The question is which of 11 films that contain cadmium reaches an ionisation energy of 5.585 eV, within 0.040 eV. Each candidate is calculated in turn, with revPBE in GPAW. Before these calculations, the structures had been relaxed with PBE. The candidates and their band gap, as known from earlier calculations, are as follows.

| candidate | crystal structure | film | band gap (eV) |
|---|---|---|---|
| ZnCdHgS3(11-20) | P3m1 | 8.2 Å | 1.509 |
| Zn6Cd2TeS7(11-20) | – | 8 Å, Te at the surface | 2.322 |
| ZnCdSeS(11-20) | P3m1 | 6.2 Å | 2.111 |
| Zn3CdSe2S2(11-20) | P3m1 | 4.0 Å | 2.778 |
| MgCd2Se3(10-10) | P6_3mc | 11.3 Å | 1.542 |
| CdSe(110) | zinc blende | 11.0 Å | 1.285 |
| Cd2SeS(11-20) | R-3m | 7.9 Å | 0.332 |
| Zn3CdS4(11-20) | – | 8 Å, S at the surface | 2.355 |
| CdTe(110) | zinc blende | 11.7 Å | 1.387 |
| ZnCdTe2(11-20) | R3m | 9.0 Å | 1.654 |
| CdS(11-20) | wurtzite | 4.2 Å | 2.567 |

The choice uses a trend seen before in films that contain cadmium. Crystals of this kind with a larger band gap mostly have a higher ionisation energy. Start with ZnCdSeS(11-20). The run gives 5.896 eV. Above the target. Next candidate: ZnCdHgS3(11-20), with a smaller band gap of 1.509 eV. Result: 5.825 eV. The last result is too high, so the search moves to a smaller band gap. CdSe(110) (1.285 eV) gives 5.604 eV. It matches 5.585 eV within the tolerance. The search ends with this crystal.